The goal is a crystal with a Fermi velocity of 7.39 ×10⁵ m/s, within 0.20 ×10⁵ m/s, from a pool of 10 crystals of space group I4/mmm. Calculations with rev-vdW-DF2, run in VASP, check the candidates one by one.

From earlier calculations, the volume per atom of each candidate is already known:

```
candidate  volume per atom (Å³)
WGe2                      15.25
TaNiGe2                   14.87
PdPb2                     24.45
InSe                      25.19
WAs2                      18.32
TiGa3                     15.59
AuF                       15.89
TaNi2                     13.02
MnNi2                     10.52
Cd2Pd                     18.46
```

The search is guided by earlier results for crystals of space group I4/mmm, in which a larger volume per atom usually came with a higher Fermi velocity.

The search starts with TaNiGe2, whose Fermi velocity turns out to be 2.76 ×10⁵ m/s. That is too low, so the next candidate should have a larger volume per atom: PdPb2, at 24.45 Å³. It gives 7.49 ×10⁵ m/s. This crystal meets the target, and the search stops here.